The task is to find, among 13 crystals of space group R3m, one whose effective hole mass is 0.801 mₑ to within 0.100 mₑ. Each candidate is calculated in turn with WC in SIESTA. We start from known values. The minimum direct gap of each candidate has been calculated before, and the table shows the results.

```
candidate,minimum direct gap (eV)
Zn3GaInO6,1.095
Mg2Cd3Te5,1.127
Ge4SnTe4S,0.500
GeSnTeSe,0.322
HfPbO2F2,3.499
Mg2ZnCdO4,1.507
Zn2AsI,0.321
RbClO3,4.608
MgZn2Cd2S5,1.639
AlGa6As3P4,0.964
MgPbS2,1.717
Mg3Hg2SeS4,0.337
Al2SbAs,0.502
```

Earlier calculations on crystals of space group R3m show that the effective hole mass mostly increases with the minimum direct gap. This rule, which we apply only to crystals of space group R3m, guides the choice. The first candidate is Mg2Cd3Te5, and its effective hole mass comes out as 0.254 mₑ. This is too low, so we turn to a crystal with a larger minimum direct gap: MgPbS2, with 1.717 eV. It gives 0.742 mₑ. We have found the crystal we were looking for, which ends the search.